### Finding the pressure that gives Sr2TiO4 (I4/mmm) its target lattice parameter c

Task for Sr2TiO4 (I4/mmm): tune the pressure until the lattice parameter c hits 12.31 Å, within 0.01 Å. All runs use PBEsol in VASP 6.6.1. The only settings we can calculate are 0, 2, 4, 6 and 8 GPa.

At 2 GPa the calculation returns 12.46 Å. We know that pressure usually shortens the lattice parameters. With the value too high, the next setting is 6 GPa, and it returns 12.36 Å. A straight line through the last two runs reaches the target at about 8.0 GPa. The nearest available setting is 8 GPa, and it gives 12.31 Å. This meets the target of 12.31 Å, so no further runs are needed.